**Adjustment of biaxial strain in the (100) plane to meet a density specification for WMo4 (I4/m)**

This memo reports a search for the biaxial strain in the (100) plane at which WMo4 (I4/m) has a density of 12.261 g/cm³, to within 0.010 g/cm³. All runs use LDA in VASP. Runs are available only at 0, +0.5, +1 and +1.5 %.

Starting at 0 % yields 12.400 g/cm³.
At this stage the value is too high. Given that stretching a crystal usually lowers its density, +0.5 % is the setting to try. It returns 12.329 g/cm³.
From the last two points, a linear estimate places the target at about +0.98 %. The run at +1 %, the closest setting, returns 12.259 g/cm³.
Since this is within tolerance, the search ends after three runs.

For reference, the runs are tabulated here in the sequence in which they were carried out.

```
strain (%)  density (g/cm³)
0                    12.400
0.5                  12.329
1                    12.259
```